For Si5C7 (Cm), the aim is to locate the biaxial strain in the (010) plane at which the mean nearest-neighbour distance equals 1.7097 Å within 0.0006 Å. The runs below were done with r2SCAN in the unnamed code. For this question the available runs cover -1, -0.5, 0, +0.5 and +1 % only.

At +1 %, the starting point, the calculation yields 1.7127 Å.

Given that stretching a crystal usually moves its atoms apart, a result that is too high calls for a move toward 0 %. The run there gives 1.7071 Å.

Taking a straight line through the previous two runs, the target falls at about +0.46 %, and the closest setting that can be used, +0.5 %, produces 1.7101 Å.

With this the result falls inside the tolerance, so no further runs are needed.